Stillinger-Weber calculations in LAMMPS are used to find the strain along [100] under uniaxial stress at which CdZnS2 (P-4m2) has a volume per atom of 21.693 Å³, to within 0.020 Å³. Only the settings -4.5, -3, -1.5 and 0 % are open for runs.

First run at 0 %: 22.156 Å³.

The value so far is too high. Since stretching a crystal usually gives it more volume, the next setting is -3 %, which gives 21.852 Å³.

Drawing a straight line through the last two results gives about -4.6 %. -4.5 % is the nearest setting and yields 21.706 Å³.

That is near enough to 21.693 Å³, so the search ends after three runs.

All runs described above are listed below in the order in which they were made.

| strain (%) | volume per atom (Å³) |
|---|---|
| 0 | 22.156 |
| -3 | 21.852 |
| -4.5 | 21.706 |